Using UPET with PET-OMat-S, we calculate the Young's modulus of 9 crystals of space group P4/mmm one at a time until one comes within 8.0 GPa of 197.4 GPa.

Earlier calculations give the volume per atom of each candidate, as listed below.

| candidate | volume per atom (Å³) |
|---|---|
| Mn2ZnAl | 13.4 |
| CoNi2Pt3 | 13.4 |
| La2CuAg | 26.2 |
| RuW | 15.0 |
| TiNbC2 | 10.9 |
| HfZn2Ge | 16.6 |
| Co2AgIr | 13.7 |
| Mn2Pd5Pt | 15.1 |
| ZrHfPd6 | 16.2 |

Among crystals of space group P4/mmm, earlier results indicate that the volume per atom and the Young's modulus tend to move in opposite directions. This is used to guide the choice.

Our first calculation, for RuW, yields 326.7 GPa.

Since the result is above the target, the next candidate should have a larger volume per atom. We pick HfZn2Ge (16.6 Å³), which gives 114.6 GPa.

The last two results, joined by a straight line, suggest a volume per atom of about 16.0 Å³. The closest remaining match is ZrHfPd6, with 16.2 Å³, giving 197.4 GPa.

It therefore matches the target of 197.4 GPa, and the search is complete.